# Ba2SrHfTi2O9 (Cmmm) and biaxial strain in the (001) plane: a step-by-step search for a wanted strain normal to the plane

Our question is at what biaxial strain in the (001) plane the strain normal to the plane of Ba2SrHfTi2O9 (Cmmm) reaches 1.277 %, allowing a tolerance of 0.100 %. To answer it, we run calculations with r2SCAN in VASP. Only -2, -1, +1 and +2 % are available as settings for the runs, and any answer must be chosen from among them.

We begin with a first run at -1 %, which gives 0.629 %.

Since the result so far is too low and since a crystal that is stretched in a plane usually gets thinner across it, the sensible next step is -2 %. Running it gives 1.299 %.

The result lies within the tolerance, which means the search is finished. Reaching 1.277 % took two runs.

Interpolating between the calculated points, we estimate that the value would be exactly 1.277 % at roughly -1.97 %.